## Which strain along [010] under uniaxial stress gives Pd3P (Pnma) the wanted uniaxial stress

The task is to find the strain along [010] under uniaxial stress that brings the uniaxial stress of Pd3P (Pnma) to 1.1 GPa within 0.2 GPa. I use PET-OMAD-S in UPET for each run. Runs are only possible at -1.6, -0.8, +0.8 and +1.6 %.

At +1.6 % I obtain 2.2 GPa. With the value too high, I use the fact that more stretching needs more tensile stress and pick +0.8 % next. This gives 1.1 GPa. This is within the tolerance, so the search ends here after two runs.